The task is to identify, among 9 crystals that contain indium, one with a minimum direct gap of 0.858 eV within 0.050 eV. Calculations with PBE in Quantum ESPRESSO are carried out for one candidate at a time. The table below gives the known mean atomic mass for every candidate.

| candidate | structure | mean atomic mass (u) |
|---|---|---|
| InAgS2 | I-42d | 71.7 |
| ScAl2In2N5 | C2/m | 39.9 |
| Ga3In4P7 | R3m | 63.2 |
| Y3Al3In2N8 | Pm | 43.1 |
| Sc3In2N5 | R-3m | 43.5 |
| Y2AlInN4 | P-4m2 | 47.0 |
| Al4GaIn2N7 | Imm2 | 36.1 |
| ScInN2 | P-6m2 | 46.9 |
| InCu7O4 | P2/m | 52.0 |

Within crystals that contain indium, earlier results suggest that the minimum direct gap is mostly smaller where the mean atomic mass is higher. The candidates are chosen with this in mind.

The first candidate is Sc3In2N5, whose minimum direct gap comes out as 1.856 eV. The last result is too high, so a crystal with a higher mean atomic mass was taken next: Ga3In4P7, with a mean atomic mass of 63.2 u. It gave 0.509 eV. Since the value falls short of the target, the next candidate was chosen with a lower mean atomic mass. This is InCu7O4, at 52.0 u, and the result was 0.710 eV. The last result is too low, so a crystal with a lower mean atomic mass was taken next: Y2AlInN4, with a mean atomic mass of 47.0 u. It gave 0.859 eV. The result matches the target of 0.858 eV, so this is the crystal that was looked for.